The task is to find the strain along [010] under uniaxial stress that brings the mean nearest-neighbour distance of ZnCu2GeTe4 (Ama2) to 2.5587 Å, within 0.0005 Å. Each run is a PBEsol calculation in VASP 6.6.1. Runs are available only at -0.75, 0, +0.75 and +1.5 %.

First run: at 0 %, the result is 2.5555 Å. At this point the value is too low. A known fact helps here: stretching a crystal usually moves its atoms apart. It points the search toward +1.5 %. The value for +1.5 % is 2.5626 Å. By a linear estimate, the target lies at about +0.68 %. The nearest setting available is +0.75 %, which yields 2.5590 Å. This falls within the tolerance. No further runs are needed.